Using PBEsol in VASP, we searched among 12 crystals of space group Pmm2 that contain arsenic for one whose density is 6.16 g/cm³, allowing a deviation of 0.20 g/cm³, and calculated the candidates one by one.

We started from the known mean atomic mass of all candidates, given in the table below.

| candidate | mean atomic mass (u) |
|---|---|
| YAlAsP | 55.45 |
| Al4As2PN | 37.84 |
| GaAuAsP | 93.15 |
| Co2Ni2As3P | 61.37 |
| GaIn3As2P2 | 78.25 |
| Al4In4Sb5As3 | 87.55 |
| TaCd2SbAs4 | 103.40 |
| Al2In2SbAs3 | 78.77 |
| TaNb3Bi2As2 | 128.43 |
| Al2In2BiSbAs2 | 95.52 |
| AlGa3SbAs3 | 72.83 |
| Al2In2SbAsP2 | 67.78 |

Within crystals of space group Pmm2 that contain arsenic, earlier results show the mean atomic mass and the density rising together for the most part, with a higher mean atomic mass mostly meaning a higher density, and this informed the order of the search. We began with TaNb3Bi2As2 and obtained a density of 10.77 g/cm³. This is too high, so we turned next to a crystal with a lower mean atomic mass, namely AlGa3SbAs3, whose mean atomic mass is 72.83 u. It gave 5.01 g/cm³. A straight line through the last two results puts the target at a mean atomic mass of about 83.93 u. Of the remaining candidates, Al4In4Sb5As3 comes nearest with 87.55 u, and it gave 4.96 g/cm³. The calculation for Al4In4Sb5As3 did not follow the rule of thumb and led away from the target, so the mean atomic mass cannot be the whole story. We pressed on with the remaining candidates. Since the value lay below the target, the next candidate was TaCd2SbAs4, which has a higher mean atomic mass of 103.40 u, and its calculation returned 6.19 g/cm³. This is the crystal that was sought, so the search ended here after four runs.